Problem: which of 8 crystals of three elements has an elastic constant C33 of 621 GPa, within 10 GPa? The elastic constant C33 is calculated for one candidate at a time with PET-MAD-S 1.6 in UPET. The mean nearest-neighbour distance of each candidate is known from earlier calculations and is listed in the table below.

| candidate | mean nearest-neighbour distance (Å) |
|---|---|
| Ta5NbN6 (P-62m) | 2.08 |
| MoSiGe (I4mm) | 2.60 |
| TiPtMo2 (P4_2/mmc) | 2.55 |
| Ta2AlC (R-3m) | 2.35 |
| Zr3HfN4 (P4/mmm) | 2.26 |
| Cs2AuF4 (I4/mmm) | 2.43 |
| Cu3Ag3Au2 (P4mm) | 2.68 |
| Ti2GaC (R-3m) | 2.29 |

Earlier results for crystals of three elements show that those with a larger mean nearest-neighbour distance mostly have a lower elastic constant C33. This guides the choice of the next candidate.

1. The first candidate is MoSiGe, whose elastic constant C33 comes out as 407 GPa.
2. To bring the value up, the next candidate has a smaller mean nearest-neighbour distance: Ta2AlC (2.35 Å). It returns 237 GPa.
3. Against the rule of thumb, the result for Ta2AlC moved away from the target, so mean nearest-neighbour distance is not all that counts. The search continues. As the value falls short of the target, the next candidate should have a smaller mean nearest-neighbour distance. This is Ta5NbN6, at 2.08 Å, which gives 624 GPa.

This is the crystal we were looking for, so the search ends.